Finding the biaxial strain in the (0001) plane that gives CdCl2 (R-3m) a target minimum direct gap

At which biaxial strain in the (0001) plane does the minimum direct gap of CdCl2 (R-3m) come to 4.37 eV, within 0.03 eV? Calculations with HSE06@PBE in GPAW 26.7.0 answer the question. The calculations start from structures already relaxed with PBE+D3(BJ). A run is possible at 0, +1.5, +3 and +4.5 %, and at no setting in between or beyond.

Starting at 0 %, the calculation gives 4.91 eV. A value that is too high at the outermost setting leaves only one direction open. The search therefore tries +1.5 % next and obtains 4.73 eV.

A linear estimate from the last two runs puts the target near +4.5 %. We run at +4.5 %, the closest setting available, and obtain 4.37 eV. That matches the target of 4.37 eV within the tolerance, and the search ends after three runs.